**Volume per atom of Ti3Ta3Si2C4 (P3m1) as a function of biaxial strain in the (10-10) plane**

We search for the biaxial strain in the (10-10) plane that brings the volume per atom of Ti3Ta3Si2C4 (P3m1) to 12.73 Å³. The tolerance is 0.03 Å³. All runs use SevenNet-0 in SevenNet. The settings available for runs are 0, +1.5, +3 and +4.5 %, and no others.

At +4.5 %, the first run yields 13.17 Å³.

So far the result is too high. Since stretching a crystal usually gives it more volume, the next run uses +1.5 %. The result is 12.75 Å³.

The result lies within the tolerance. No further runs are needed.